Which biaxial strain in the (010) plane gives AlGaO3 (Cm) a minimum direct gap of 5.134 eV, within 0.010 eV? Runs with HSE06@PBE in GPAW settle this. Before these calculations, the structures were relaxed with PBE. The available settings are -3, -2, -1 and 0 %. Runs cannot be performed anywhere else.

At −2 % the result is 5.060 eV. The value is below the target. With a single run the direction is unknown, so we try −1 %, which gives 4.972 eV.

Linearly, the target would lie at about −2.8 %. The closest setting available is −3 %. It gives 5.128 eV. That lies within the tolerance, and the search is complete after three runs.